## Finding the strain along [110] under uniaxial stress that gives Ba2ZrTiO6 (P4/mmm) a chosen mean nearest-neighbour distance

I tried to determine the strain along [110] under uniaxial stress at which Ba2ZrTiO6 (P4/mmm) reaches a mean nearest-neighbour distance of 2.1784 Å, allowing a deviation of 0.0004 Å. All runs were done with rigid-ion Morse in LAMMPS. My calculations are limited to the settings -2, -1, 0, +1 and +2 %.

The first calculation was at 0 %, and the result was 2.1807 Å. The value so far was too high. Since stretching a crystal usually moves its atoms apart, I moved to -1 %, which gave 2.1787 Å. That is close enough to the target of 2.1784 Å, and the search ended after two runs.